We want the in-plane stress of BaZrB2O6 (R-3) to come to 2.2 GPa, give or take 0.4 GPa, and we look for the biaxial strain in the (0001) plane that does this. Each run is a PBEsol calculation in VASP. We can only run the calculation at the following settings: -2, -1, +1 and +2 %.

We begin with +2 %, which gives 4.4 GPa. The value so far is too high. Since more stretching needs more tensile stress, the next run uses -1 %, which gives -2.0 GPa.

Drawing a straight line through the last two points, we expect the target at about +1.0 %. At +1 %, the nearest setting we can use, the result is 2.1 GPa. This matches the target of 2.2 GPa within the tolerance, so the search stops after three runs.